We seek, among 16 crystals that contain zinc, a crystal whose shear modulus equals 62.68 GPa to within 2.00 GPa, calculating the shear modulus of each candidate in turn with UPET using PET-OMat-S.

The table below lists the volume per atom of each candidate, taken from earlier calculations.

| candidate | structure | volume per atom (Å³) |
|---|---|---|
| Zr2V3Zn | R-3m | 16.7 |
| Zn2Hg4Te3Se3 | Pm | 31.2 |
| ZnPt6Sn | P4/mmm | 15.9 |
| MgMnZnN3 | Cc | 11.8 |
| SrZrZn4Sb4 | P2/m | 25.5 |
| Zn2GaInNi4 | Pmmm | 13.0 |
| Li2Zn | P6/mmm | 15.2 |
| ZnHg2Te3 | Imm2 | 34.3 |
| MgZn5Se2S4 | P3m1 | 21.8 |
| Zn2CrAl3S8 | R-3m | 18.2 |
| MgZn2CdSe2S2 | P2 | 24.1 |
| Zr2VZn3 | R-3m | 17.0 |
| Zn3Cu3P4 | P-43m | 16.9 |
| MgZnW2O8 | P2 | 11.5 |
| ZnCd3Se4 | P-43m | 28.2 |
| Zn5HgS6 | Pm | 21.2 |

Earlier results for crystals that contain zinc show that those with a larger volume per atom mostly have a lower shear modulus, and this trend guided the choice of candidates.

ZnCd3Se4 is taken as the first candidate and yields 17.86 GPa.

The value lies below the target, which points to a candidate whose volume per atom is smaller. For MgZnW2O8, with 11.5 Å³, the result is 62.18 GPa.

As this result meets the target within the tolerance, this crystal is the one being looked for, and the search was complete after two runs.